Among 13 point defects in crystals that contain oxygen, one with a change in volume per atom of 2.004 % within 0.300 % is sought. Candidates are calculated one after the other with HSE06 using VASP 6.6.1. Previous calculations have established the distance to the site's neighbours of each candidate. The table below presents these values.

```
candidate  crystal structure                      defect  mean distance to neighbours (Å)
Bi2SeO2               I4/mmm                      25% Ga                             1.90
MgO                rock salt  Ga-doped, cell of 32 atoms                             2.19
HfO2                P4_2/nmc  Ce-doped, cell of 24 atoms                             2.24
Si3Bi2O9              P6_3/m  Sb-doped, cell of 28 atoms                             2.01
ZnSiO3                   R3m                     16.7% N                             1.81
Sc2Si2O7                C2/m  La-doped, cell of 33 atoms                             2.45
ZrO2                P4_2/nmc  Pb-doped, cell of 24 atoms                             2.08
WO3                   P4/nmm                      25% Ti                             1.91
Li3NbO4                I-43m   S-doped, cell of 32 atoms                             2.40
YGaO3                 P6_3cm  Sn-doped, cell of 30 atoms                             2.12
Si2N2O                Cmc2_1                      25% Ru                             1.91
Bi2TeO2               I4/mmm                      25% Sb                             2.13
Zr3GeO8                I-42m   P-doped, cell of 24 atoms                             2.53
```

Earlier results for point defects in crystals that contain oxygen show that those with a larger distance to the site's neighbours mostly also have a larger change in volume per atom. This tendency guides the choice of candidates here. For Ce-doped HfO2, the first crystal considered, the change in volume per atom comes out as 2.708 %. Since the result exceeds the target, the next candidate is chosen with a smaller distance to the site's neighbours. This is Ga-doped MgO, with a distance to the site's neighbours of 2.19 Å, and its calculation yields 2.091 %. The result matches the target of 2.004 % within the tolerance, so this crystal is identified as the one sought.